### Matching a wanted band gap across crystals that contain lead

The question here is which of 13 crystals that contain lead has a band gap of 2.2 eV, within 0.2 eV. The band gap is calculated for one candidate at a time with HSEsol in VASP 6.6.1. These calculations start from structures relaxed in a preceding step with PBEsol.

Already known for every candidate, the mean atomic mass is given in the following table.

| candidate | mean atomic mass (u) |
|---|---|
| PbSnS2 (P4/mmm) | 98 |
| Pb8Se5S3 (P2/m) | 134 |
| ZrSnPb2O6 (P4mm) | 72 |
| CsNaPb2Br6 (P4/mmm) | 105 |
| HgPbSe2 (P3m1) | 141 |
| CaZr2PbO6 (Amm2) | 53 |
| PbTiO3 (R3m) | 61 |
| PbClF (P4/nmm) | 87 |
| BaZr2PbO6 (Amm2) | 62 |
| SrTaPbBiO6 (Amm2) | 78 |
| Cu2SnPbTe4 (I-4) | 120 |
| SrZr2PbO6 (Amm2) | 57 |
| BaTiPbO4 (I4mm) | 65 |

In earlier results for crystals that contain lead, crystals whose mean atomic mass is higher mostly have a band gap that is smaller, which serves as a guide for the selection.

The search starts with BaZr2PbO6, and the calculation gives 4.6 eV. Since the result lies above the target, a crystal with a higher mean atomic mass is taken next: CsNaPb2Br6, at 105 u, which gives 2.2 eV. Since the result lies within the tolerance around the target of 2.2 eV, this crystal is the one sought, and the search is complete.